Search over the share of Sb replaced by As for a target lattice parameter a of BiSb3Te5Se (Cm)

The aim was to find the share of Sb replaced by As at which the lattice parameter a of BiSb3Te5Se (Cm) reached 19.8654 Å within 0.0100 Å. This was determined from PBE+D3(BJ) calculations in VASP. The grid of settings comprised 0, 33.3, 66.7 and 100 % only.

At 66.7 %, the initial calculation yielded 19.8427 Å. As the first result lay below the target and its dependence on the setting was not yet known, the next run was made at 100 %. This gave 19.5798 Å. As the last step had increased the distance to the target, the next run was made at 0 % instead, with the result 20.0423 Å. According to a linear estimate based on the last two runs, the target lay at about 38 %. The next run was therefore made at 33.3 %, giving 19.8691 Å. This was within the tolerance, and the search ended.